Which pressure gives AlInTe3 (P6_3/mmc) a lattice parameter a of 4.47 Å within 0.01 Å? Calculations with PBE+D3(BJ) in VASP answer this. No settings other than 0, 2, 4 and 6 GPa can be run.

Starting from 0 GPa gives 4.53 Å. The search moves to 4 GPa, because the value is too high and pressure usually shortens the lattice parameters. The result there is 4.42 Å.

By a linear estimate, the target lies at about 2.2 GPa. The next run uses 2 GPa, the nearest available, and gives 4.47 Å. This is within the tolerance, so the search ends after three runs.